### Finding the share of Ge replaced by Si that gives Ge5Sn3 (Cm) a chosen lattice parameter b

The task is to find the share of Ge replaced by Si at which Ge5Sn3 (Cm) has a lattice parameter b of 4.30 Å. A result within 0.01 Å counts. We use PBE in VASP 6.6.1. Keep in mind that we cannot pick any setting we like. Runs exist for 0, 40, 60, 80 and 100 % and nothing else.

Run one, at 80 %, gives 4.14 Å.

The result lies below the target. One run gives no direction, so we test 60 %. That gives 4.19 Å.

Fit a straight line to the last two points. The target falls at roughly 16 %. So we run at 0 %, the nearest setting. We get 4.29 Å.

That meets the tolerance. No further runs are needed.